Which of 10 crystals that contain aluminium has a Debye temperature of 878.83 K, within 20.00 K? We calculate the Debye temperature for one candidate at a time with PET-MAD-S 1.6 in UPET.

For every candidate we already know the mean atomic mass, given in the following table.

```
candidate          mean atomic mass (u)
Al6Sb5As (Cm)                        70
NbAl3Cu3Mo (Pm)                      58
Al2In2As3P (Pm)                      67
YAl4N5 (R-3m)                        27
AlGa3SbAs3 (Pmm2)                    73
ScAlN2 (R-3m)                        25
AlGaBi2 (P-4m2)                     129
AlCu2Ag (P-3m1)                      65
Al5Sb2P3 (Cm)                        47
Al3As2P (Imm2)                       44
```

Previous results for crystals that contain aluminium point to a simple trend, in which those with a higher mean atomic mass mostly have a lower Debye temperature. The choice of candidates follows this trend.

1. Our first choice is Al5Sb2P3. Its Debye temperature is 390.08 K.
2. Since this falls short, the next candidate should have a lower mean atomic mass. We take ScAlN2, with 25 u, and get 977.31 K.
3. From the last two results, a straight line reaches the target at a mean atomic mass of about 29 u. We take YAl4N5 (27 u), the nearest remaining candidate, and get 892.22 K.

Its value matches the target of 878.83 K within the tolerance, so this is the crystal the search was meant to find.